Using HSE06@PBE in GPAW, we will calculate the band gap of 15 crystals of space group P4/mmm one by one until we find one at 4.852 eV, allowing a deviation of 0.100 eV. Before these calculations, the crystal structures had been relaxed with r2SCAN. As a starting point, the known mean atomic mass of every candidate is listed in the table below.

| candidate | mean atomic mass (u) |
|---|---|
| Rb2ICl | 83.3 |
| YInF6 | 39.7 |
| NaN3 | 16.3 |
| KYSn2O6 | 46.1 |
| Sr2SeS | 71.6 |
| BaCaSn2O6 | 51.1 |
| NaLaZr2O6 | 44.0 |
| RbN3 | 31.9 |
| KLaSn2O6 | 51.1 |
| Ca2ZrHfO6 | 44.6 |
| KN3 | 20.3 |
| Mg2TeS | 52.1 |
| Cs2SnPbF6 | 70.6 |
| Mg3ZnO4 | 25.3 |
| HfAl2SnO6 | 44.7 |

Since earlier results for crystals of space group P4/mmm show that a higher mean atomic mass mostly comes with a smaller band gap, the mean atomic mass gives us a hint about where to look.

As a first try, KYSn2O6 gives 3.279 eV. This is too low, so a crystal with a lower mean atomic mass is taken next: KN3, with 20.3 u. It gives 4.822 eV. This crystal matches the target, which ends the search after two runs.